Matching a target mean nearest-neighbour distance in Al2SeS (P-6m2) through the biaxial strain in the (0001) plane

At what biaxial strain in the (0001) plane does Al2SeS (P-6m2) get a mean nearest-neighbour distance of 2.3847 Å, within 0.0020 Å? Calculations with PET-OMat-S+D3(BJ) in UPET answer that. Keep in mind that calculations could only be done for -1.6, -0.8, 0, +0.8 and +1.6 %.

A first run at -1.6 % yields 2.3687 Å. Here the physics helps: stretching a crystal usually moves its atoms apart. With the current value too low, the search moves to 0 %, giving 2.3846 Å. That matches 2.3847 Å within tolerance, so the search is done.